Goal: find the pressure that brings the minimum direct gap of Pb2SeS (P4/mmm) to 0.305 eV within 0.010 eV, using r2SCAN calculations in VASP. The settings open to me are 0, 1, 2, 3 and 4 GPa. Nothing in between can be run.

At 0 GPa the result is 0.567 eV. The first run was at the end of the setting range, and its value was too high. With only one direction left, I moved to 1 GPa, which gave 0.500 eV. A linear estimate from the last two points puts the target near 3.9 GPa. I ran the closest setting, 4 GPa, and got 0.306 eV. That is within tolerance, so I stopped there.